It was to be found which of 11 crystals of three elements reaches a maximum zone-centre phonon frequency without LO shift of 317.9 cm⁻¹, within 8.0 cm⁻¹. For this, the candidates were calculated one at a time with SevenNet-l3i5+D3(BJ), using SevenNet.

Listed below is the mean nearest-neighbour distance of each candidate, taken from earlier calculations.

| candidate | structure | mean nearest-neighbour distance (Å) |
|---|---|---|
| MgSn5O6 | Cm | 2.14 |
| AlInSe3 | Cm | 2.51 |
| HfSeS | P2_1/m | 2.57 |
| ScInN2 | P4/mmm | 2.28 |
| ZrSn3S8 | C2/m | 2.57 |
| Li3AgF4 | R-3m | 2.07 |
| SiPbS4 | P-4m2 | 2.35 |
| In5AsP4 | R3m | 2.56 |
| Sr2NF | R-3m | 2.61 |
| GaInS3 | R32 | 2.48 |
| HfSnS4 | P2/m | 2.55 |

For crystals of three elements, a larger mean nearest-neighbour distance has been found in earlier results to go mostly with a lower maximum zone-centre phonon frequency without LO shift. The choice was guided by this.

First, MgSn5O6 was calculated, with a result of 517.7 cm⁻¹. To bring the result down, HfSnS4 was taken next, as its mean nearest-neighbour distance of 2.55 Å is larger. It gave 326.5 cm⁻¹. Too high a result was obtained, and the next candidate, HfSeS, was picked for its larger mean nearest-neighbour distance of 2.57 Å. Its result is 314.8 cm⁻¹. With this value the target of 317.9 cm⁻¹ is reached within the tolerance, and this crystal was taken as the answer after three runs.